Screening crystals that contain zinc by maximum atomic spin moment

Goal: among 9 crystals that contain zinc, one with a maximum atomic spin moment of 2.8 μB, within 0.2 μB. The maximum atomic spin moment is calculated per candidate with PBE+U in VASP 6.6.1. The table below lists the volume per atom of each candidate from earlier calculations.

| candidate | volume per atom (Å³) |
|---|---|
| Gd5Zn2Sn (I4/mcm) | 27.5 |
| MgZn8CoO10 (P3m1) | 12.4 |
| GdZnAlAu2 (Cmme) | 20.2 |
| Nb2ZnNi3O9 (P3c1) | 11.1 |
| Mn9Zn3O16 (C2) | 11.4 |
| Mg2ZnCo2O5 (P1) | 9.8 |
| Eu2ZnP2 (Cmc2_1) | 24.6 |
| Gd3Zn8Rh3 (Immm) | 18.2 |
| MnZnBi2O6 (R3) | 12.6 |

Earlier results for crystals that contain zinc show that those with a larger volume per atom mostly have a larger maximum atomic spin moment. This guides the choice of the next candidate.

First we calculate Eu2ZnP2: the maximum atomic spin moment is 6.7 μB.

We need a lower value and therefore a smaller volume per atom. The next candidate, MgZn8CoO10 (12.4 Å³), yields 2.7 μB.

The search ends with this crystal, which meets the target after two runs.